Setting the density of Ti3NbO8 (Immm) by biaxial strain in the (001) plane

Target: a density of 4.79 g/cm³ for Ti3NbO8 (Immm), within 0.01 g/cm³. Setting: biaxial strain in the (001) plane. Method: PBEsol in VASP 6.6.1. Runs can be done only at -1.5, -1, -0.5 and 0 %, and at no other settings.

First up is 0 %, giving 4.71 g/cm³. So far the result is too low, and stretching a crystal usually lowers its density. That points to −0.5 %, and the run there gives 4.75 g/cm³. Using a straight line through the two latest runs, the estimate is about −1.00 %. The nearest setting available is −1 %. Result: 4.79 g/cm³. Close enough to 4.79 g/cm³, so no further runs are needed.